## Picking a crystal from crystals that contain niobium by its density

Goal: find which of 9 crystals that contain niobium comes to a density of 6.211 g/cm³, within 0.400 g/cm³. I ran r2SCAN in VASP 6.6.1, one candidate after another. I had the mean atomic mass for every candidate beforehand. Here it is:

```
candidate,mean atomic mass (u)
TaNb4VN6 (Amm2),57
Hf3Nb2Se10 (I4/mmm),101
Nb6SiC2N3 (Amm2),54
NbPt (Pmma),144
HfNbN2 (P-3m1),75
Zr2NbVO8 (Cmm2),38
TaNb2N3 (C2/m),68
TaNb3Ni8 (P3m1),77
NbW6 (C2/m),171
```

In earlier results for crystals that contain niobium, the density is mostly higher when the mean atomic mass is higher. This trend guides the choice.

The search starts at TaNb2N3, whose density is 10.619 g/cm³.

Too high. I moved to Zr2NbVO8, whose mean atomic mass is lower at 38 u, and got 5.252 g/cm³.

From a linear estimate over the last two runs, the mean atomic mass should be about 43 u. The closest remaining candidate is Nb6SiC2N3 at 54 u, which gives 7.444 g/cm³.

After three runs, the search ends without a match. Going by the results so far and the rule I used to pick candidates, the crystal I am after should have a mean atomic mass between 38 u and 54 u, but none of the untried candidates falls in that range. The closest I got was Zr2NbVO8, at 5.252 g/cm³.